**Choosing the biaxial strain in the (001) plane that gives NaSmS2 (P4/mmm) a target volume per atom**

This search seeks the biaxial strain in the (001) plane for which the volume per atom of NaSmS2 (P4/mmm) equals 22.429 Å³ within 0.050 Å³. All runs are PBE calculations in VASP 6.6.1. Only the settings -2.4, -1.6, -0.8 and 0 % are available for calculation.

The search starts at 0 %, which gives 23.383 Å³. The search has so far given a value that is too high. We used the fact that stretching a crystal usually gives it more volume to choose the next setting. That setting is −0.8 %. The result is 23.055 Å³. A linear estimate gives about −2.33 %. The nearest setting that can be used is −2.4 %. It gives 22.399 Å³. This result matches the target of 22.429 Å³ within the tolerance. The search ends here, after three runs.